For SnSe2 (CdI2 type), the biaxial strain in the (0001) plane is varied until the maximum zone-centre phonon frequency without LO shift reaches 235 cm⁻¹ within 1 cm⁻¹. Each run is a PET-OMat-S+D3(BJ) calculation in UPET 0.3.1. Results are available for -1, 0, +1 and +2 %, and nowhere in between.

The first run, at 0 %, gives 247 cm⁻¹.

At this point the value is too high. To find out which way to go, a run at -1 % is added, and it gives 251 cm⁻¹.

The wrong way, then. A run on the opposite side, at +2 %, gives 229 cm⁻¹.

The last two runs, joined by a straight line, point to about +1.2 %. The nearest setting available is +1 %, and it gives 235 cm⁻¹.

Since this lies within the tolerance of the target, no further runs are needed.